We want to find the pressure at which B2PN (Cmm2) has a band gap of 1.79 eV, within 0.04 eV. The runs are done with PBEsol0 in VASP. Each crystal structure was first relaxed with r2SCAN+D3(BJ), and the calculations started from these geometries. Keep in mind that calculations are available only at 0, 1, 2, 3 and 4 GPa, so the answer has to be one of these settings.

The first run, at 0 GPa, gives 2.04 eV.

Result of the first run, at an extreme setting: too high. Settings on one side are therefore excluded, and 1 GPa is run next. It gives 1.79 eV. This is within the tolerance, so the search stops here.